# Step by step: reaching a chosen net spin moment per atom in Mn2FeTe3 (R-3c) by changing the pressure

Using revPBE in Quantum ESPRESSO 7.5, we calculate the net spin moment per atom of Mn2FeTe3 (R-3c) at several settings of the pressure, looking for the one that gives 1.311 μB within 0.050 μB. The structures used here were relaxed beforehand with PBEsol, another method. Runs are available at 0, 2, 4 and 8 GPa and at no other settings.

We start at 0 GPa and get 1.397 μB. The value from the first run, made at the end of the range, is too high. The remaining settings all lie on one side, so 4 GPa comes next. It yields 0.971 μB.

One result at 0 GPa is on one side of the target and one at 4 GPa on the other, so we try 2 GPa in between and get 1.165 μB. This search does not succeed. The neighbouring settings 0 GPa and 2 GPa give results on either side of the target of 1.311 μB, but both are outside the tolerance. The closer result belongs to 0 GPa, at 1.397 μB. Joining the two results with a straight line, we would expect the target at about 0.7 GPa.